The aim of this search is to find which of 11 crystals of space group P6/mmm has a mean nearest-neighbour distance of 3.032 Å, within 0.040 Å. The mean nearest-neighbour distance is calculated for one candidate at a time with MS2 in VASP 6.6.1. The mean atomic mass of each candidate is already known and is listed in the following table.

| candidate | mean atomic mass (u) |
|---|---|
| LaHg2 | 180.03 |
| WB2 | 68.49 |
| KAs4ClO6 | 39.19 |
| Hg | 200.59 |
| YGa2 | 76.12 |
| YHg2 | 163.36 |
| KAs4BrO6 | 42.89 |
| TiB2 | 23.16 |
| KAs4IO6 | 46.81 |
| SrAg5 | 104.50 |
| YSi2 | 48.36 |

The choice among the candidates draws on earlier results for crystals of space group P6/mmm, in which those with a higher mean atomic mass mostly also have a larger mean nearest-neighbour distance. The first candidate is KAs4ClO6, whose mean nearest-neighbour distance comes out as 2.068 Å. Because the result is too low, a candidate with a higher mean atomic mass followed, namely YHg2 with 163.36 u. The calculated value is 2.957 Å. A linear estimate from the last two results suggests a mean atomic mass of roughly 173.84 u. The closest remaining candidate is LaHg2, with 180.03 u, whose calculation yielded 3.050 Å. This crystal is therefore the one sought, and the search is concluded after three runs.